Using PBEsol in SIESTA 5.4.2, we search for the strain along [100] under uniaxial stress that brings the volume per atom of BaSrZr2O6 (Pmm2) to 14.23 Å³, accepting any result within 0.01 Å³. Only the settings -3, -2, -1 and 0 % are available for runs.

The search begins at 0 %, with a result of 14.37 Å³. Our current value was too high. Physics helps here: stretching a crystal usually gives it more volume. That fixes the side of the next setting, -1 %, and the run there gave 14.29 Å³.

Drawing a straight line through the last two results puts the target at roughly -1.7 %. The next run was therefore at -2 %, the nearest available setting, and gives 14.23 Å³. That result falls inside the tolerance, and the search ends after three runs.